The aim is to find, among 8 crystals that contain molybdenum, one with a formation energy of −0.4994 eV/atom, to within 0.0200 eV/atom. The formation energy is calculated with PBE+D3(BJ) in GPAW, one candidate at a time.

The volume per atom of each candidate, from earlier calculations, is listed below.

```
candidate    structure  volume per atom (Å³)
NbMoSn2S8         Pmm2                20.349
ReMo3Se3S5          Pm                17.864
ReMo3Se2S6          Cm                17.715
HfW2MoSe4S4         Pm                19.240
W3MoSe7S          P3m1                19.476
TiReMo2S8         P3m1                17.404
TiVWMoS8          Pmm2                17.280
TaMoTe3S          P3m1                23.046
```

The choice is guided by earlier results for crystals that contain molybdenum: where the volume per atom is larger, the formation energy is mostly higher too. The search starts with ReMo3Se3S5, which gives −0.7379 eV/atom. As the value is below the target, NbMoSn2S8 is chosen next for its larger volume per atom of 20.349 Å³. It yields −0.5402 eV/atom. Too low, so the search moves to a larger volume per atom and takes TaMoTe3S, with 23.046 Å³. The result is −0.5107 eV/atom. This crystal is the one sought, and the search ends.